How to set the thickness of a film with (11-20) faces so that Si2GeC (P3m1) reaches a chosen mean nearest-neighbour distance

To find the thickness of a film with (11-20) faces that brings the mean nearest-neighbour distance of Si2GeC (P3m1) to 1.9289 Å (within 0.0040 Å), I ran a series of PET-OMat-S calculations with UPET 0.3.1. You can't pick an arbitrary value here. Runs are possible only at 3.5, 5.2, 7 and 8.7 Å.

The run at 5.2 Å is the starting point, and it yields 1.9884 Å. Too high, but a single run doesn't show the trend. A second run at 3.5 Å gives 1.9312 Å. That meets the target within the tolerance, and the search ends here.